This section follows a search for the biaxial strain in its plane that brings the minimum direct gap of WSeS (single layer) to 1.981 eV, with a tolerance of 0.020 eV, based on GFN1-xTB runs in tblite. Runs are available at 0, +0.8, +1.6 and +3.2 % and at no other settings, which means the setting in question can only be one of these.

At +1.6 %, the first value obtained is 1.850 eV. Since the value is too low and one run cannot indicate the direction, a second calculation is carried out at +0.8 %, with a result of 1.972 eV. With 1.972 eV at +0.8 %, the target of 1.981 eV is met, after two runs in total.